Rh (fcc): biaxial strain in the (001) plane needed for a given strain normal to the plane

Target: strain normal to the plane of −1.32 % for Rh (fcc), within 0.10 %. Setting to vary: biaxial strain in the (001) plane. Calculations with r2SCAN in the unnamed plane-wave code. The available settings are -1.5, -0.75, +0.75 and +1.5 %. Nothing in between can be run.

At −1.5 % the value is 1.38 %.

The result is too high. From physics, a crystal that is stretched in a plane usually gets thinner across it. So the search goes to +0.75 %. It gives −0.67 %.

From a straight line through the last two results: about +1.46 %. Nearest setting, +1.5 %, gives −1.33 %.

This is within the tolerance of the target. The search ends.